The biaxial strain in the (100) plane at which the density of KLaSn2O6 (P4/mmm) reaches 6.341 g/cm³, within 0.010 g/cm³, is sought. It is determined by calculations with PBEsol in VASP. Only the settings -1.6, -0.8, 0, +0.8 and +1.6 % can be used for runs.

The search is begun at -1.6 %, where 6.484 g/cm³ is found.

So far the value is too high. It is known that stretching a crystal usually lowers its density, and the search is therefore moved to 0 %, where 6.340 g/cm³ results. The tolerance is met, and no further runs are needed. In all, two runs were made.